This section determines the biaxial strain in the (110) plane for which the density of states near the Fermi level of Fe2CoAu (P4/mmm) is 0.88 states/eV per atom within 0.01 states/eV per atom. All runs use PBE in GPAW. Runs are available at -4.5, -3, -1.5 and 0 % and at no intermediate or further settings.

At 0 %, the first calculation gives 1.02 states/eV per atom. The first run used a setting at one end of the available range, and the result was too high. Only settings on one side are therefore left, and -1.5 % was run next. It gave 0.97 states/eV per atom. The straight line through the two most recent results crosses the target at about -4.2 %. At -4.5 %, the nearest setting available, the result is 0.88 states/eV per atom. Since this is close enough to 0.88 states/eV per atom, the search is complete.

The table below records each of the runs described above in the sequence in which they were carried out.

| strain (%) | DOS within 0.2 eV of the Fermi level (states/eV per atom) |
|---|---|
| 0 | 1.02 |
| -1.5 | 0.97 |
| -4.5 | 0.88 |